Searching among crystals of three elements for a target band gap

The question in this section is which of 10 crystals of three elements has a band gap of 1.45 eV, to within 0.10 eV. The band gap was calculated one candidate at a time with PBE+D3 in GPAW. Before these calculations, the structures were relaxed using a different method, PBE.

For each candidate, the known mean atomic mass is shown in the table below.

| candidate | structure | mean atomic mass (u) |
|---|---|---|
| ZnHg2Se3 | C2 | 117.25 |
| Al5GaN6 | P31m | 24.06 |
| Mg2AsI | R3m | 62.61 |
| Zn2SeS | P6_3mc | 60.45 |
| CsKTe3 | Cmc2_1 | 110.96 |
| In2AsN | P3m1 | 79.64 |
| GaIn2Sb3 | I-4m2 | 110.77 |
| In5AsP4 | Imm2 | 77.29 |
| Si2GeO6 | C2 | 24.98 |
| Cs2SnI6 | Fm-3m | 127.33 |

Earlier results for crystals of three elements show that those with a higher mean atomic mass mostly have a smaller band gap, and this was used to guide the choice of candidates. The calculation for Cs2SnI6, the first candidate, gives 0.26 eV. The result falls short of the target, so GaIn2Sb3 was chosen for its lower mean atomic mass (110.77 u). It gives 0.00 eV. Contrary to the rule of thumb, GaIn2Sb3 is further from the target, so other factors besides the mean atomic mass must play a part. The search continues. Since the result is too low, I moved to In5AsP4, whose mean atomic mass is lower at 77.29 u, and this gives 0.19 eV. Since the result is too low, I moved to Zn2SeS, whose mean atomic mass is lower at 60.45 u, and this gives 1.38 eV. As this falls within the tolerance, this crystal is the one sought, and no further crystals were examined.